The question is at which share of In replaced by Al the lattice parameter a of Ga2In3P5 (I-4m2) reaches 4.07 Å, within 0.01 Å. Calculations with GFN1-xTB in tblite answer it. The set of accessible settings is limited to 0, 33.3, 66.7 and 100 %.

Run 1: 0 %. Result: 4.10 Å.

Step one took the extreme setting. The value came out too high. This leaves settings on a single side. 33.3 % is chosen next. The result is 4.07 Å.

This lies within the tolerance. The search ends after two runs.